Which of the crystals of space group Cm that contain arsenic has the wanted maximum zone-centre phonon frequency without LO shift?

Which of 14 crystals of space group Cm that contain arsenic has a maximum zone-centre phonon frequency without LO shift of 311.6 cm⁻¹, to within 10.0 cm⁻¹? We calculate the maximum zone-centre phonon frequency without LO shift for one candidate at a time, using MACE-MPA-0 in MACE. Earlier calculations give the mean nearest-neighbour distance of each candidate, as listed in the table below.

```
candidate    mean nearest-neighbour distance (Å)
Ga3AlAs4                                  2.4823
Al5AsP2N2                                 2.0742
AlGa7Sb3As5                               2.5206
Al4Ga2As5P                                2.4504
GaIn5As5N                                 2.4577
Al3InSbAs3                                2.5237
Al3SbAsP                                  2.4414
AlB5As2P4                                 2.0165
Al4As2PN                                  2.1746
Ga3SbAsP                                  2.4480
In3SbAsP                                  2.6417
AlIn2As2P                                 2.4807
Al3Ga2AsN6                                1.9110
AlGa3Sb3As                                2.5877
```

Earlier results for crystals of space group Cm that contain arsenic show that mean nearest-neighbour distance and maximum zone-centre phonon frequency without LO shift mostly move in opposite directions, so that a larger mean nearest-neighbour distance tends to go with a smaller value of maximum zone-centre phonon frequency without LO shift. We use this to guide the choice among the candidates.

1. First we calculate In3SbAsP and obtain a maximum zone-centre phonon frequency without LO shift of 298.6 cm⁻¹.
2. That falls short, so we pick a candidate with a smaller mean nearest-neighbour distance, namely AlGa3Sb3As (2.5877 Å), which yields 316.8 cm⁻¹.

With this result the search ends, since the crystal matches the target of 311.6 cm⁻¹.